# Search of films with (110) faces for a specified value of density of states near the Fermi level

The aim is to identify which of 9 films with (110) faces has a density of states near the Fermi level of 0.42 states/eV per atom, within 0.04 states/eV per atom. The density of states near the Fermi level is calculated for one candidate at a time, using PBE in Quantum ESPRESSO. Values of the mean nearest-neighbour distance from earlier calculations are available for each candidate and are shown in the table below.

| candidate | crystal structure | film | mean nearest-neighbour distance (Å) |
|---|---|---|---|
| MnNiAs(110) | half-Heusler | 4.0 Å | 2.36 |
| Pd(110) | fcc | 13.9 Å | 2.74 |
| Fe3Ni2(110) | I4/mmm | 7.1 Å | 2.47 |
| TiNiWMo(110) | F-43m | 4.4 Å | 2.49 |
| Zr2HfN3(110) | I4/mmm | 6.9 Å | 2.21 |
| Nb(110) | bcc | 9.3 Å | 2.76 |
| ZrTi2N3(110) | I4/mmm | 4.4 Å | 2.10 |
| Mo(110) | bcc | 11.2 Å | 2.66 |
| Mn2ZnAl(110) | P4/mmm | 3.9 Å | 2.61 |

The selection of candidates is guided by earlier results for films with (110) faces, in which a larger mean nearest-neighbour distance mostly goes with a higher density of states near the Fermi level.

1. For Fe3Ni2(110), the first crystal considered, the calculation gives 1.05 states/eV per atom.
2. The value lies above the target. The search therefore moves to Zr2HfN3(110), whose mean nearest-neighbour distance of 2.21 Å is smaller, and obtains 0.36 states/eV per atom.
3. Since the result falls short of the target, the next candidate should have a larger mean nearest-neighbour distance. MnNiAs(110), at 2.36 Å, is selected and yields 0.69 states/eV per atom.

After three runs, the workflow stops with no result in the required range. The selection rule, applied to the values computed so far, indicates a mean nearest-neighbour distance between 2.21 Å and 2.36 Å for the wanted crystal. None of the candidates not yet computed lies in this range. The value closest to it is 0.36 states/eV per atom, obtained for Zr2HfN3(110).